Finding the biaxial strain in the (001) plane that gives TaGa3 (I4/mmm) the maximum zone-centre phonon frequency without LO shift we want

Suppose we want the maximum zone-centre phonon frequency without LO shift of TaGa3 (I4/mmm) to be 217 cm⁻¹, give or take 2 cm⁻¹. What biaxial strain in the (001) plane is needed? Calculations with PBEsol, using GPAW, will tell us. We are limited to a fixed set of settings here, namely -1, 0, +1 and +2 %, so no other values can be chosen.

Our first calculation is at 0 %. The result is 228 cm⁻¹. Too high, then. One run alone does not show the direction, so we also run at -1 %, which gives 240 cm⁻¹. A straight line through the last two runs reaches the target at about +0.9 %. The nearest setting available is +1 %, which gives 216 cm⁻¹. This is within the tolerance, so we can stop. At +1 % we have 216 cm⁻¹, after three runs in total.

To sum up, the following table gathers the runs described so far, listed in the order in which they were done.

```
strain (%)  max. phonon at Γ, no LO shift (cm⁻¹)
0                                            228
-1                                           240
1                                            216
```